Among 12 crystals that contain oxygen, we want one whose density comes to 4.79 g/cm³, within 0.20 g/cm³. The calculations use SevenNet-0 in SevenNet, one candidate at a time. For every candidate, the mean atomic mass is known in advance:

| candidate | mean atomic mass (u) |
|---|---|
| Ba2SrHf3O9 (Cmmm) | 69 |
| Mg2Zn2SiGeO8 (Imm2) | 29 |
| GeO2 (C222_1) | 35 |
| Ba3Nb2SnO9 (P-3m1) | 57 |
| BaSr2Sn3O9 (P4/mmm) | 54 |
| MgZr2PbO6 (R3m) | 51 |
| Be4SO3 (Imma) | 15 |
| SrMn7O12 (Im-3) | 33 |
| Cu2O (Pn-3m) | 48 |
| NiCu5O8 (R-3m) | 36 |
| TiSiO4 (C222_1) | 23 |
| SrHfAl2O6 (R32) | 42 |

Earlier results for crystals that contain oxygen show that those with a higher mean atomic mass mostly have a higher density. We use this to guide our choice. We begin with Cu2O, and the result is 6.05 g/cm³. The value is above the target. We move to a lower mean atomic mass and pick NiCu5O8, with 36 u, which gives 5.83 g/cm³. Too high. So we look for a lower mean atomic mass and choose TiSiO4, at 23 u. Its result is 1.99 g/cm³. The linear estimate from the last two results is a mean atomic mass of about 32 u. Among those left, SrMn7O12 is nearest at 33 u, and its result is 5.15 g/cm³. To bring the value down, we go to a crystal with a lower mean atomic mass: Mg2Zn2SiGeO8, at 29 u. This gives 4.74 g/cm³. This crystal meets the target of 4.79 g/cm³, so no more candidates need to be checked. In total the search took five runs.